The question was at which strain along [1-100] under uniaxial stress the band gap of Al2InSb3 (P3m1) would be 1.077 eV, with a tolerance of 0.007 eV. It was answered by runs with LAK in VASP. The geometries used here came from an earlier relaxation with PBE. Only the settings 0, +0.5, +1 and +1.5 % were open to calculation.

The run at 0 % came first and gave 1.126 eV. The value from the first run was too high, and that run had already used a setting at the limit of the range. This left settings on one side only. The run with +0.5 % gave 1.093 eV. The result had moved toward the target without reaching it, so +1 %, further in the same direction, was tried next and gave 1.057 eV. No setting met the tolerance. The target of 1.077 eV fell between the results for the neighbouring settings +0.5 % and +1 %, yet both missed it. +0.5 % came closest, at 1.093 eV. Linear interpolation between the two placed the target at about +0.72 %.